The task is to find, among 13 films with (11-20) faces, one with a surface energy of 0.391 J/m² ± 0.040 J/m². Candidates are calculated one after another with PBE in GPAW.

The table below summarises the mean nearest-neighbour distance for each candidate, taken from earlier calculations.

| candidate | crystal structure | film | mean nearest-neighbour distance (Å) |
|---|---|---|---|
| GaIn2Sb2As(11-20) | P3m1 | 9.0 Å | 2.666 |
| Al(11-20) | hcp | 21.5 Å | 2.806 |
| In2AsP(11-20) | P3m1 | 10.7 Å | 2.581 |
| Si3C(11-20) | P3m1 | 5.1 Å | 1.980 |
| CrAuO2(11-20) | R-3m | 6.1 Å | 1.963 |
| ScAl2P3(11-20) | P-6m2 | 7.3 Å | 2.431 |
| HfNbCN(11-20) | R3m | 8.0 Å | 2.125 |
| PtTeSe(11-20) | P3m1 | 5.9 Å | 2.539 |
| GaInSb2(11-20) | R3m | 4.5 Å | 2.695 |
| SrAlGe(11-20) | P-6m2 | 6.5 Å | 2.767 |
| InN(11-20) | wurtzite | 7.1 Å | 2.118 |
| GeSn2C(11-20) | R3m | 7.9 Å | 2.300 |
| SnPbTe3(11-20) | R3m | 4.3 Å | 2.918 |

Earlier results for films with (11-20) faces show that those with a larger mean nearest-neighbour distance mostly have a lower surface energy. This guides the choice of the next candidate.

The first candidate is CrAuO2(11-20), with a surface energy of 1.131 J/m². The value is too high, so the search turns to a larger mean nearest-neighbour distance: ScAl2P3(11-20), at 2.431 Å, gives 0.861 J/m². The value is too high. We move to a larger mean nearest-neighbour distance and take GaIn2Sb2As(11-20) (2.666 Å), which gives 0.367 J/m². This crystal is the one that was looked for, so the search ends here.